At which pressure does the lattice parameter a of BaSrZr2S6 (P-6m2) reach 6.682 Å, within 0.004 Å? This section answers the question with PBEsol calculations in GPAW. Calculations are available only at 0, 0.5, 1 and 2 GPa.

Beginning at 0 GPa, the calculation returns 6.708 Å.

It is known that pressure usually shortens the lattice parameters. Given a result that is too high, the search continued with 1 GPa, which gave 6.662 Å.

A straight line through the last two runs reaches the target at about 0.57 GPa. The nearest available setting is 0.5 GPa, which gives 6.684 Å.

With this result inside the tolerance, the search is complete.